Finding a wanted effective hole mass among crystals that contain aluminium

This section looks for an effective hole mass of 1.264 mₑ among 14 crystals that contain aluminium, with a tolerance of 0.080 mₑ. Calculations use optB88-vdW in VASP 6.6.1 and are done one by one. The crystal structures were relaxed beforehand with PBEsol.

Earlier calculations give the band gap for each candidate. These values are listed below.

| candidate | structure | band gap (eV) |
|---|---|---|
| Sc2AlGaO6 | P-6m2 | 3.266 |
| ScAlO3 | R3c | 4.764 |
| Sc3Al2N5 | C2/m | 0.536 |
| Al5In3Sb8 | Cm | 0.660 |
| Al5InAs6 | Pmm2 | 1.297 |
| LuYAl2O6 | P4/mmm | 3.023 |
| YAl2Ga2InN6 | Cm | 1.656 |
| YScAl2O6 | P4/mmm | 1.819 |
| Al5In3P8 | Cm | 1.562 |
| BaHfAl2O6 | P4/mmm | 2.134 |
| Al2O3 | C2/m | 4.696 |
| Al5InP6 | Pmm2 | 1.463 |
| ScAlN2 | Pna2_1 | 2.581 |
| Al5InSb6 | Pmm2 | 0.997 |

The choice is guided by earlier results for crystals that contain aluminium. In these, the effective hole mass is mostly larger where the band gap is larger.

The search begins with Sc3Al2N5. The calculated effective hole mass is 0.433 mₑ. The result falls short of the target. We move to YAl2Ga2InN6, with a larger band gap of 1.656 eV, and get 1.299 mₑ. This crystal is the one that was looked for.